Effect of biaxial strain in the (001) plane on the band gap of HfGeO4 (I4_1/a)

The search determines the biaxial strain in the (001) plane at which the band gap of HfGeO4 (I4_1/a) reaches 5.79 eV to within 0.03 eV, using HSE06 calculations in the unnamed plane-wave code. The calculations use structures relaxed earlier with r2SCAN. The runs are restricted to -1.2, 0, +1.2 and +2.4 %.

The search starts at +1.2 %, with 6.05 eV. The result exceeds the target, and a single run fixes no direction, so a trial at 0 % is made, giving 6.21 eV. By a straight line through the two latest runs, the target lies at about +3.1 %, so +2.4 % is next, giving 5.80 eV. The target of 5.79 eV is thus met within the tolerance.